# Finding among crystals that contain gold a crystal with a given longitudinal speed of sound

This search looks among 10 crystals that contain gold for one whose longitudinal speed of sound equals 3.2 km/s, within 0.1 km/s. Candidates are calculated one after the other with SevenNet-l3i5 in SevenNet. Before the search begins, the mean nearest-neighbour distance of each candidate is taken from earlier calculations and listed in the table that follows.

```
candidate    structure  mean nearest-neighbour distance (Å)
Cu2AgAuSn4        P3m1                                 2.68
Ni3AuSn2        P6/mmm                                 2.63
Ag2Au7           P-31m                                 2.92
AuPd3       Cu3Au type                                 2.83
AuPt7            Fm-3m                                 2.83
LiTa2AuO6           R3                                 2.02
Cu5AuSn6          C2/m                                 2.65
Ag2Au6Sn          Imm2                                 2.94
Au3Pd3Sn2         Pmm2                                 2.83
NiAuSn2           P3m1                                 2.64
```

Previous results for crystals that contain gold point to a common trend, in which candidates with a larger mean nearest-neighbour distance mostly have a lower longitudinal speed of sound. This trend is used to pick the next candidate.

The first calculation is for Ag2Au6Sn. Its longitudinal speed of sound comes out as 2.7 km/s. To bring the value up, the next candidate should have a smaller mean nearest-neighbour distance. The choice is Cu2AgAuSn4, at 2.68 Å, which gives 3.2 km/s. The search is complete after two runs, because this crystal matches the target within the tolerance.